Which of 11 crystals that contain bismuth has a formation energy of -0.51 eV/atom, within 0.04 eV/atom? We compute the formation energy one candidate at a time with PBEsol in GPAW 26.7.0.

The volume per atom of each candidate is known from earlier calculations and listed below.

| candidate | structure | volume per atom (Å³) |
|---|---|---|
| TlBiS2 | P-6m2 | 29.30 |
| Ag4Bi3Sb | P-6m2 | 24.31 |
| CuAuSnBi | P3m1 | 21.78 |
| InBiTe | P3m1 | 30.51 |
| ScMn2BiO6 | R3 | 11.45 |
| AlBiS3 | P2_1/m | 23.01 |
| Y3ScNi4Bi4 | P-43m | 21.17 |
| Bi3Sb5 | R3m | 31.71 |
| InBiS3 | P2_1/m | 24.77 |
| NiPbBi2O6 | R3 | 13.61 |
| LiCuBi2S6 | R3 | 21.08 |

Earlier results for crystals that contain bismuth show that those with a larger volume per atom mostly have a higher formation energy, which guides the choice.

1. The first candidate is AlBiS3, with a formation energy of -0.73 eV/atom.
2. Below the target, hence InBiS3 next, whose volume per atom of 24.77 Å³ is larger. Result: -0.49 eV/atom.

After two runs, InBiS3 gives -0.49 eV/atom and meets the target of -0.51 eV/atom.